Screening crystals of space group P4/mmm for a desired c-axis Drude plasma energy

Calculations with AM05 in VASP are made for one candidate after another, to find which of 8 crystals of space group P4/mmm has a c-axis Drude plasma energy of 7.06 eV within 0.09 eV. The Fermi velocity of every candidate is known from previous calculations and is tabulated as follows.

| candidate | mean Fermi velocity (×10⁵ m/s) |
|---|---|
| AlNi | 7.1 |
| NiCu | 2.8 |
| ZnNi | 7.3 |
| CuAu | 9.7 |
| AgAu | 12.0 |
| NiRu | 3.7 |
| NbRh | 6.2 |
| AuPd | 5.2 |

The choice is guided by earlier results for crystals of space group P4/mmm: in these, a higher Fermi velocity mostly accompanies a higher c-axis Drude plasma energy. Starting with NiCu, the result is 5.27 eV. As the value is below the target, ZnNi is tried next, having a higher Fermi velocity (7.3 ×10⁵ m/s). It yields 7.89 eV. From a straight line through the last two points, a Fermi velocity of about 5.9 ×10⁵ m/s is expected to meet the target. NbRh comes closest at 6.2 ×10⁵ m/s and gives 7.86 eV. The value lies above the target. The next candidate has a lower Fermi velocity: NiRu, at 3.7 ×10⁵ m/s, which gives 7.12 eV. The crystal therefore meets the requirement, and the search stops after four runs.